The task here is to find the pressure that brings the mean nearest-neighbour distance of Ga3InTe2Se2 (P3m1) to 2.5677 Å, with a tolerance of 0.0020 Å. The answer comes from calculations with PBE+D3(BJ) using VASP. Calculations are available only at the following settings: 0, 1, 2 and 4 GPa.

At 0 GPa, the first calculation gives 2.5827 Å.
The value so far is too high. Since pressure usually brings the atoms closer together, the next setting should lie on the side this indicates, so we try 2 GPa. It gives 2.5562 Å.
Taking the last two runs and joining them with a straight line, we expect the target at roughly 1.1 GPa. The closest available setting, 1 GPa, gives 2.5690 Å.
The search therefore ends after three runs, since the result is within the tolerance.